At which biaxial strain in the (100) plane does the volume per atom of AlBN2 (Cm) reach 8.90 Å³, within 0.02 Å³? PBEsol calculations in VASP answer this. The entries for this crystal cover -1.6, -0.8, 0, +0.8 and +1.6 % and no other settings.

Starting at 0 %, the run gives 8.99 Å³. The last result is too high. As stretching a crystal usually gives it more volume, the next candidate is −1.6 %, whose run gives 8.82 Å³. A linear estimate through the last two points gives about −0.85 %, so the next run is at −0.8 %. It yields 8.91 Å³. This is within the tolerance of the target, and the search ends after three runs.